This part concerns CoNi2Cu (P4mm). Using PBE calculations in VASP, I search for the biaxial strain in the (001) plane at which its density is 9.01 g/cm³, give or take 0.01 g/cm³. I have set up calculations at -3, -2, -1 and 0 % only. Settings between these values are not possible.

My first calculation was at 0 %. The result is 8.94 g/cm³.
The value so far was too low. Since stretching a crystal usually lowers its density, I moved to -1 %, on the side this points to, and obtained 9.01 g/cm³.
With that, the target of 9.01 g/cm³ is met within the tolerance, after two runs in total.